Among 11 crystals of space group Cmm2, one with a volume per atom of 11.93 Å³, to within 0.50 Å³, is sought. Each candidate is calculated in turn with PBE in GPAW 26.7.0.

Below, each candidate is listed with its known mean atomic mass.

| candidate | mean atomic mass (u) |
|---|---|
| Zn3Cd3Se2C2 | 71.53 |
| TaAgW2 | 164.12 |
| Hf2GeSnO8 | 56.36 |
| ZrHfTi2O8 | 41.12 |
| NbVW2O8 | 53.29 |
| Zr3HfNb2Zn6 | 85.85 |
| Ta2NbMoC4 | 74.85 |
| ZrHfTi2S8 | 51.83 |
| ZrHfTi2Se8 | 83.10 |
| Ga3InSb2As2 | 89.67 |
| ZrHfSi2O8 | 37.82 |

Earlier results for crystals of space group Cmm2 show that those with a higher mean atomic mass mostly have a larger volume per atom. This trend guided the choice of candidates.

The first candidate is Ga3InSb2As2, with a volume per atom of 28.32 Å³.

Since the value is above the target, ZrHfSi2O8 is chosen for its lower mean atomic mass of 37.82 u. Its result is 10.43 Å³.

The last two results, joined by a straight line, point to a mean atomic mass of about 42.17 u. ZrHfTi2O8, at 41.12 u, is the closest left and gives 11.80 Å³.

This is the crystal that was looked for, and the search ends.